Calculations at the r2SCAN level in VASP 6.6.1 were used to locate the share of Te replaced by S at which PbTe (rock salt) attains a density of 7.640 g/cm³, to within 0.030 g/cm³. Runs can be carried out only at 0, 25, 50, 75 and 100 %, with no intermediate settings.

Starting at 75 %, we obtain 7.534 g/cm³. This is too low, and since a single run does not show which direction to take, a second run was made at 25 %, giving 7.805 g/cm³.

According to a linear estimate from the last two runs, the target is reached at about 55 %. At 50 %, the closest available setting, we find 7.658 g/cm³. With this result inside the tolerance, the search stops, having taken three runs in total.